Using PBEsol in the unnamed plane-wave code, we calculate the elastic constant C13 of 13 crystals of space group I-4 that contain oxygen one at a time until one comes to 116.8 GPa, within 5.0 GPa. For reference, the table below lists the formation energy of every candidate, taken from earlier calculations.

```
candidate   formation energy (eV/atom)
NaInRe2O8                        -1.65
HfZn4SiO8                        -2.10
YV2InO8                          -2.55
BeSeO4                           -1.37
LiPbBO4                          -1.72
ScBiO4                           -1.65
LiAgB2O4                         -1.88
BeSO4                            -1.93
ZrHfSiGeO8                       -2.91
MgZn4O5                          -1.70
NaAuRe2O8                        -1.42
Hf2SiGeO8                        -2.92
GaPO4                            -2.18
```

We choose with a rule drawn from earlier results for crystals of space group I-4 that contain oxygen: a higher formation energy mostly means a lower elastic constant C13. Our first choice is GaPO4. Its elastic constant C13 is 21.2 GPa. The value is below the target, so we turn to a crystal with a lower formation energy. For Hf2SiGeO8, at -2.92 eV/atom, the result is 148.7 GPa. The result lies above the target. We therefore move to YV2InO8, with a higher formation energy of -2.55 eV/atom, and obtain 111.3 GPa. That is too low, so next we take a crystal with a lower formation energy: ZrHfSiGeO8, whose formation energy is -2.91 eV/atom. It gives 147.0 GPa. There is no match, then. According to both the search rule and the results in hand, the crystal we want ought to have a formation energy somewhere between -2.91 eV/atom and -2.55 eV/atom. None of the untried candidates lies between those values. Of everything computed, YV2InO8 came closest, at 111.3 GPa.